GaAlAs2 (P-4m2): finding the strain along [100] under uniaxial stress that gives a chosen volume per atom

At what strain along [100] under uniaxial stress does the volume per atom of GaAlAs2 (P-4m2) reach 22.201 Å³, within 0.010 Å³? Calculations with PET-OMAD-S+D3(BJ) in UPET answer this question. The available runs are limited to -1, -0.5, 0, +0.5 and +1 %.

At 0 %, the calculation yields 22.149 Å³. The current value is too low. Since stretching a crystal usually gives it more volume, the setting should move accordingly. The next run uses +0.5 %. Its value is 22.202 Å³. This meets the target of 22.201 Å³ within the tolerance. The search stops after two runs. Interpolation puts the setting for exactly 22.201 Å³ at about +0.491 %.